The task is set for Sb4Se3 (R-3m). At which biaxial strain in the (0001) plane does its volume per atom come to 28.515 Å³, within 0.060 Å³? Calculations with rev-vdW-DF2 in VASP are used to answer this. Available settings: -3, -1.5, 0, +1.5 and +3 %. No other settings can be run.

At 0 %, a first value of 28.234 Å³ is obtained. The present value is too low. The side to search is set by a known relation: stretching a crystal usually gives it more volume. Accordingly +1.5 % is used. It yields 28.537 Å³.

The run at +1.5 % gives 28.537 Å³. The target is met. The search took two runs. The exact target, 28.515 Å³, is expected at about +1.39 % by interpolation between the runs.